## Determination of the pressure that sets the density of Ca2PI (R-3m)

At which pressure does the density of Ca2PI (R-3m) come to 4.1 g/cm³, to within 0.1 g/cm³? Calculations with PBEsol in Quantum ESPRESSO 7.5 are used to find out. Settings other than 0, 2, 4 and 8 GPa cannot be run.

The search starts at 4 GPa, with a result of 3.8 g/cm³. The last value is too low. Because pressure raises the density, the search moves to 8 GPa. The result there is 4.0 g/cm³. The result is within the tolerance, so no further runs are needed. Total: two runs.